To locate the biaxial strain in the (11-20) plane at which GaP (wurtzite) attains a minimum direct gap of 1.409 eV within 0.020 eV, we performed r2SCAN calculations in GPAW 26.7.0 at several settings. The geometries entering the calculations had been obtained earlier by relaxation with PBEsol. Only the settings 0, +1.5, +3 and +4.5 % are admissible in the runs, which means that the search proceeds over these values alone.

The search opens with a run at 0 %, which gives 1.812 eV. With the first run placed at the outermost setting and its result above the target, every remaining candidate lies on one side. The next step is +1.5 %, and it gives 1.759 eV. Moving on in the same direction, as the last step did not go far enough, we calculate at +4.5 % and obtain 1.404 eV. The target of 1.409 eV is thus met within the tolerance, which concludes the search. An interpolation between the calculated points indicates that the value would equal 1.409 eV at roughly +4.46 %.

The runs described above are listed in the table below in the order in which they were carried out.

```
strain (%)  minimum direct gap (eV)
0                             1.812
1.5                           1.759
4.5                           1.404
```